Of 8 crystals of space group I4/mcm, one was sought with a minimum direct gap of 1.72 eV, within 0.04 eV. The minimum direct gap was calculated candidate by candidate, using LDA in GPAW. Before these runs, the structures had been relaxed using PBE. Listed below is the mean atomic mass of each candidate, known in advance.

```json
[
  {"candidate": "MgGeO3", "mean atomic mass (u)": 28.99},
  {"candidate": "ScAlO3", "mean atomic mass (u)": 23.99},
  {"candidate": "YAlO3", "mean atomic mass (u)": 32.78},
  {"candidate": "MgHfO3", "mean atomic mass (u)": 50.16},
  {"candidate": "CsPbI3", "mean atomic mass (u)": 144.16},
  {"candidate": "CsPbCl3", "mean atomic mass (u)": 89.29},
  {"candidate": "CsPbBr3", "mean atomic mass (u)": 115.96},
  {"candidate": "MgTiO3", "mean atomic mass (u)": 24.03}
]
```

The next candidate was chosen using earlier results for crystals of space group I4/mcm, in which a higher mean atomic mass mostly came with a smaller minimum direct gap.

1. A first calculation on CsPbI3 gave a minimum direct gap of 1.45 eV.
2. The last result was below the target. Next was CsPbBr3, chosen for its lower mean atomic mass of 115.96 u, and it gave 1.74 eV.

Its result lay within the tolerance, so this was the crystal looked for. The search ended after two runs.